# Finding the biaxial strain in the (10-10) plane at which BaTiSi3O9 (P-6c2) reaches a target in-plane stress

For BaTiSi3O9 (P-6c2), which biaxial strain in the (10-10) plane brings the in-plane stress to 1.115 GPa? We accept a result within 0.200 GPa. Calculations are done with PET-OMat-S, using UPET. Only -1, -0.5, +0.5 and +1 % can be used as settings.

First run: -1 %. Result: -2.151 GPa.
So far the value is too low. Physics helps here: more stretching needs more tensile stress. The next run therefore uses -0.5 % and gives -1.066 GPa.
A straight line through the last two runs reaches the target at about +0.51 %. The nearest available setting is +0.5 %. It gives 1.038 GPa.
The result lies within the tolerance, so the search is over.